Target electron affinity for SiC (zinc blende): search over thickness of a hydrogen-capped film with (110) faces

At which thickness of a hydrogen-capped film with (110) faces does the electron affinity of SiC (zinc blende) reach 2.70 eV, within 0.03 eV? We answer this with PBE calculations in SIESTA 5.4.2. All crystals entered the calculations in structures previously relaxed with LDA. We can run the calculation at 4.6, 6.1, 7.7 and 9.2 Å, but not at any other setting.

We start at 4.6 Å and obtain 2.56 eV. Run one was made at the edge of the available settings. Its value was too low, which leaves settings on one side only. Setting 7.7 Å comes next and gives 3.09 eV. With the target bracketed by 4.6 Å and 7.7 Å, we choose 6.1 Å in between and obtain 2.70 eV. The result is close enough to 2.70 eV, and no further runs are needed.